To find a crystal with a maximum zone-centre phonon frequency without LO shift of 599 cm⁻¹ (within 20 cm⁻¹) among 10 crystals that contain platinum, I ran PET-OMat-S calculations in UPET, one candidate after another. The candidates' mean nearest-neighbour distances, from calculations done earlier, are set out in this table:

```
candidate    structure  mean nearest-neighbour distance (Å)
AgPt3B          P6/mmm                                2.278
Pt3W            I4/mmm                                2.769
VFeNi3Pt3        P-4m2                                2.616
Ti2TaNi6Pt3       Pmm2                                2.602
CoNi2PtB4           Pm                                1.976
MnFe2Pd8Pt        Pmm2                                2.734
Pt4SiGe           C2/m                                2.477
Al4Pt2Ru2Mo       P3m1                                2.504
Al2Cu2Pt           R3m                                2.583
MnGaNiPt         F-43m                                2.612
```

Earlier results for crystals that contain platinum show that those with a larger mean nearest-neighbour distance mostly have a lower maximum zone-centre phonon frequency without LO shift, and I used that to guide the choice.

1. For MnGaNiPt, the first candidate, the maximum zone-centre phonon frequency without LO shift came out as 217 cm⁻¹.
2. With the result too low, I turned to CoNi2PtB4, which has a smaller mean nearest-neighbour distance (1.976 Å), and obtained 706 cm⁻¹.
3. Too high, so I moved to a crystal with a larger mean nearest-neighbour distance, namely AgPt3B (2.278 Å), which gave 612 cm⁻¹.

This crystal fits the target, so no further candidates needed checking.